For Sn3SeS5 (single layer), the aim is a mean nearest-neighbour distance of 2.53 Å within 0.02 Å, reached by varying the share of Sn replaced by Ge. The runs use MACE-MPA-0 in MACE 0.3.16. Calculations are available only at the settings 0, 33.3, 66.7 and 100 %.

A first calculation at 100 % yields 2.44 Å. The value from the first run, made at the end of the available range, is too low. The search accordingly moves to the settings that remain on one side, beginning with 66.7 %, which gives 2.46 Å. The last step did not go far enough, so 33.3 % follows, with a result of 2.49 Å. The direction was correct but the change too small. A run further on, at 0 %, yields 2.61 Å. No available setting meets the target within the tolerance. The target of 2.53 Å lies between the results for the neighbouring settings 0 % and 33.3 %, but neither result is close enough. The nearest is 33.3 %, with 2.49 Å, and a linear interpolation between the two reaches the target at about 22 %.